This search finds the strain along [0001] under uniaxial stress that gives Zn3CdTe4 (P3m1) a band gap of 2.35 eV, within 0.01 eV. Each run is a PBE0 calculation in VASP 6.6.1. The crystal structures were relaxed beforehand with PBE. Calculations are available only at 0, +0.5, +1 and +1.5 %.

At +1.5 %, the first run yields 2.24 eV.

Since the first run sat at the edge of the available settings and fell short of the target, the search can move in one direction only. +0.5 % comes next and yields 2.31 eV.

Drawing a straight line through the last two points puts the target near −0.07 %. At 0 %, the nearest available setting, the value is 2.34 eV.

The result lies close enough to 2.35 eV, within the tolerance, and the search is complete.